We ask at which pressure the lattice parameter a of Ta5Al2C3 (R-3m) reaches 3.07 Å, within 0.01 Å, and answer this with r2SCAN calculations in VASP. Calculations are available only at the following settings: 0, 4, 8 and 16 GPa.

Starting at 0 GPa, the result is 3.09 Å.

The current value is too high, and the physics offers a clear guide here: pressure usually shortens the lattice parameters. Following this, the search turns to 4 GPa, where the value is 3.07 Å. That result is close enough to the target, so no further runs are needed. In total the search took two runs.